This entry seeks a crystal with a band gap of 1.095 eV, within 0.200 eV, among 12 crystals that contain germanium. Each candidate is calculated in turn with HSE06, using VASP 6.6.1. The crystal structures had previously been relaxed with PBEsol. For all candidates the mean atomic mass is available in advance:

```
candidate        structure  mean atomic mass (u)
GePbC2                P3m1                 75.96
MgGeH6                 R-3                 12.87
Si3Ge                 Fmm2                 39.22
GeSn3O8                R3m                 46.40
Ge4Bi3SbSe10            Pm                101.61
Mg4GePb             P4/mmm                 62.84
OsGe                 P2_13                131.43
GeSn2Te2S             P3m1                 99.55
NaAlGe        half-Heusler                 40.87
Ge2Bi2Te4Se             Cm                128.07
SiGeO4              I4_1md                 27.45
ZrGe3O8                 Pm                 36.43
```

For crystals that contain germanium, earlier calculations indicate that the band gap is mostly smaller where the mean atomic mass is higher. The selection of candidates follows this trend. Starting with GeSn2Te2S, one obtains 0.319 eV. The value lies below the target, so GePbC2, whose mean atomic mass of 75.96 u is lower, is calculated next, giving 0.939 eV. That result is within the tolerance, and this crystal is therefore the one sought.